This entry tracks the search for the biaxial strain in the (001) plane that brings the mean nearest-neighbour distance of InCuTe2 (I-42d) to 2.651 Å, within 0.002 Å, using HSE06 calculations in VASP. Keep in mind that results exist only at -2, -1, 0, +1 and +2 %.

Starting at -2 %, we get 2.643 Å. So far the result is too low. We know that stretching a crystal usually moves its atoms apart, so the search moves to -1 %. That run gives 2.651 Å. It is within the tolerance, so the search is done after two runs.